## Candidates for a given effective electron mass from crystals that contain calcium

This search covers 14 crystals that contain calcium. The target is an effective electron mass of 0.29 mₑ, within 0.02 mₑ. WC calculations in FLEUR MaX-R8.1 are run for one candidate at a time. Before these calculations, all structures had been relaxed with r2SCAN. The band gap of each candidate is known from earlier calculations. The values are listed below.

```
candidate,structure,band gap (eV)
BaCaZr2O6,Cmmm,3.12
SrCa2AsBr3,P4/mmm,1.31
BaCaF4,P4/mmm,6.28
CaAl2C2,P-3m1,0.74
Sr2CaO3,P-3m1,3.26
CaMg2Sb2,P-3m1,0.80
Ca2AuP,Heusler,0.31
CaCl2,rutile,5.25
CaZn2O3,I-4m2,1.40
Sr2CaTe3,P-3m1,1.61
CaMg2Bi2,P-3m1,0.48
Sr2CaSe3,P-3m1,2.06
CaZnO2,P-4m2,1.15
CaZr2PbO6,Cmmm,2.88
```

Among crystals that contain calcium, a larger band gap mostly goes with a larger effective electron mass. The search uses this rule to choose the next candidate.

The calculation for Sr2CaSe3 comes first. It yields 0.39 mₑ. The result exceeds the target. So we choose SrCa2AsBr3, whose band gap is smaller at 1.31 eV. Its result is 0.41 mₑ. Contrary to expectation, SrCa2AsBr3 moved the result away from the target. The band gap is only a rough guide. To bring the value down, the next choice has a smaller band gap: Ca2AuP, at 0.31 eV, giving 0.14 mₑ. A straight line through the last two results puts the target at a band gap of about 0.87 eV. Of the crystals left, CaMg2Sb2 comes nearest with 0.80 eV, and it gives 0.30 mₑ. This is the crystal that was looked for. No further candidates need to be checked.